The task is to determine at which share of Ge replaced by Si the density of Ge3N4 (Fd-3m) comes to 3.949 g/cm³ within 0.100 g/cm³. Each run is a MACE-MPA-0 calculation in MACE 0.3.16. We are restricted to the settings 0, 33.3, 66.7, 83.3 and 100 %, and no other runs can be performed.

At 83.3 %, the starting point, the result is 4.413 g/cm³. This is too high, and a single run does not tell us which way to go, so we make a second run at 66.7 %. It gives 4.877 g/cm³. If the last two results are joined by a straight line, the target falls at about 100 %. We calculate at 100 %, the available setting nearest to it, and get 3.908 g/cm³. The result is within the tolerance of the target, so we stop here, having made three runs.